The target is a volume per atom of 25.389 Å³ for MgZnSe2 (R3m), with a tolerance of 0.030 Å³. The setting to be varied is the biaxial strain in the (10-10) plane. All runs use HSE06 in the unnamed code. Calculations are available only at the following settings: 0, +0.8, +1.6 and +2.4 %.

The first run, at 0 %, gives 24.728 Å³. So far the result is too low. It is known that stretching a crystal usually gives it more volume. The search therefore moves to +0.8 %. The value there is 24.950 Å³. Drawing a straight line through the last two points, we expect the target near +2.38 %. The run at +2.4 %, the nearest setting, gives 25.399 Å³. The result is close enough to 25.389 Å³. The search is complete after three runs.